Finding a crystal with a wanted elastic constant C33 among crystals of space group P6/mmm

This search goes through 11 crystals of space group P6/mmm looking for an elastic constant C33 of 218.59 GPa within 10.00 GPa. The elastic constant C33 of each candidate comes from a separate PET-OMAD-S calculation in UPET.

Each candidate's mean nearest-neighbour distance is known from previous calculations and is listed below.

```
candidate  mean nearest-neighbour distance (Å)
CaLi10Cd                                  2.90
Hf3TiB8                                   2.01
CaPt5                                     2.73
LuCo3B2                                   2.18
ZrB2                                      2.06
Ti                                        2.67
NaHg2                                     3.00
HfB2                                      2.04
TiB2                                      1.95
CdCu5                                     2.48
NbMoB4                                    1.98
```

Earlier results for crystals of space group P6/mmm show that those with a larger mean nearest-neighbour distance mostly have a lower elastic constant C33. This guides which candidate to try next. For NaHg2, the first candidate, we get 43.74 GPa. Since we fell short, the next choice is CdCu5, with a smaller mean nearest-neighbour distance of 2.48 Å. Its result is 214.50 GPa. So CdCu5 is the crystal we were looking for, with a value of 214.50 GPa, found in two runs.